# Target minimum direct gap for BN (R3m): a search over biaxial strain in the (0001) plane

The aim is to find the biaxial strain in the (0001) plane at which BN (R3m) has a minimum direct gap of 4.75 eV, to within 0.01 eV. I use rev-vdW-DF2 in VASP. The settings I can compute are limited to -1, 0, +1 and +2 %.

I start at 0 % and obtain 4.67 eV. Too low so far. I probe +2 % to see which way the value moves, and obtain 4.52 eV. A straight line through the last two runs reaches the target at about -1.1 %. The nearest available setting is -1 %, which gives 4.75 eV. This meets the target within the tolerance, which ends the search after three runs.